Among 9 crystals of three elements, we look for a density of states near the Fermi level of 0.281 states/eV per atom within 0.020 states/eV per atom. Candidates are run one after another, with PBE+D4 in CP2K 2026.2. Before the calculations, the structures were relaxed with PBE.

The table lists the known mean atomic mass of every candidate.

```
candidate  structure  mean atomic mass (u)
Cs2Ba3Sr3        R3m                   118
KLaBi         I4/mmm                   129
CuSi2P3         P3m1                    35
ZnSiBi2          R3m                   128
Ga3As2N         P3m1                    62
SrMgH4        P4/mmm                    19
SrGa2In2        Imm2                    91
In2SbP          R-3m                    96
InCuO2          P4mm                    53
```

In crystals of three elements, a higher density of states near the Fermi level mostly goes with a higher mean atomic mass, according to earlier results. This guides the search.

The search begins with KLaBi. The result is 0.668 states/eV per atom.

Above target. In2SbP has a lower mean atomic mass, 96 u, and gives 0.483 states/eV per atom.

From the last two results, a straight line gives about 60 u for the mean atomic mass. We take Ga3As2N (62 u) and get 0.104 states/eV per atom.

Fitting a straight line to the last two results points to about 78 u in mean atomic mass. Among those left, SrGa2In2 is nearest with 91 u. Its result is 0.300 states/eV per atom.

That is the crystal we were after. The search ends.